Task: find the isotropic strain at which AlAs (zinc blende) has a minimum direct gap of 3.30 eV, within 0.07 eV. The runs use PBEsol in the unnamed code. We can run the calculation at -5.69, -3.88, -2.97, -1.79 and 0 % only.

We begin at 0 % and get 1.91 eV. The first run sat at an end of the range. Its value was too low. So only the settings on one side are left. We try −1.79 % next and get 2.33 eV.

Draw a straight line through the last two results. It meets the target near −5.92 %. So the next run is at −5.69 %, which gives 3.33 eV. This is within the tolerance of the target value. We stop here after three runs.